### Finding the pressure at which IrMoO6 (P4/mmm) reaches a given mean nearest-neighbour distance

At what pressure does the mean nearest-neighbour distance of IrMoO6 (P4/mmm) reach 1.881 Å, to within 0.002 Å? We answer this with calculations using PBE in VASP. Only the settings 0, 5, 10 and 20 GPa are open to calculation, so the search proceeds over this list alone.

Starting at 0 GPa, we find 1.894 Å. At this stage the value is too high. It is known that pressure usually brings the atoms closer together, and so the setting 10 GPa should bring the value closer to the target. The run gives 1.867 Å.

A straight line through the last two runs reaches the target at about 4.8 GPa. The nearest available setting is 5 GPa, and it gives 1.880 Å. That is close enough to 1.881 Å to meet the tolerance, and the search is therefore finished.

To close the exercise, the table below summarizes each run in the sequence in which it was made.

```
pressure (GPa)	mean nearest-neighbour distance (Å)
0	1.894
10	1.867
5	1.880
```